Share of K replaced by Rb and the mean nearest-neighbour distance of KI (rock salt)

At which share of K replaced by Rb does the mean nearest-neighbour distance of KI (rock salt) reach 3.65 Å, within 0.01 Å? We answer this with PET-OMAD-S calculations in UPET 0.3.1. Runs are restricted to 0, 25, 75 and 100 %, and no other settings can be requested.

The first run, at 75 %, gives 3.62 Å. The result lies below the target. To find the direction, a second run at 25 % follows, giving 3.54 Å. The last two runs, joined by a straight line, point to about 94 %. The closest setting we can use is 100 %, giving 3.65 Å. This is within the tolerance, so the search ends.